## Search for a wanted band gap among crystals that contain zinc

This memo describes a search among 11 crystals that contain zinc for a crystal whose band gap is 2.584 eV, within 0.100 eV. Each candidate is calculated in turn with LDA in SIESTA 5.4.2. Before these calculations, the structures were relaxed with PBEsol.

For each candidate, the mean atomic mass is already known and is given in the following table.

```
candidate   structure  mean atomic mass (u)
ScZnAlO4          R3m                 28.76
MgZn6CdO8          Cm                 41.06
ZnAu2SnSe4       Ama2                111.74
ZnFeO2         P4/mmm                 38.31
Zn2Cu5           C2/m                 64.07
Zn3SeS2           R3m                 56.54
MgZnGe2O6        C2/c                 33.09
ZnSnO3           C2/m                 46.42
MgZnSi2N4          Pc                 25.24
MgZnHg2S4        P3m1                 77.39
ZnCoPt2O4        P2/m                 72.31
```

For crystals that contain zinc, earlier results indicate that the band gap is mostly smaller where the mean atomic mass is higher. The choice of candidates follows this trend.

Starting with MgZnSi2N4, the calculated band gap is 3.723 eV. That is too high. A candidate with a higher mean atomic mass is needed, so MgZn6CdO8 (41.06 u) comes next and gives 0.919 eV. A linear estimate puts the target at a mean atomic mass of about 31.67 u. Of the remaining crystals, MgZnGe2O6 comes closest with 33.09 u, and its calculation gives 2.352 eV. A linear estimate from the last two results places the target near a mean atomic mass of 31.80 u. The closest remaining candidate is ScZnAlO4 (28.76 u), which gives 2.548 eV. The search ends with ScZnAlO4, whose value of 2.548 eV meets the target after four runs.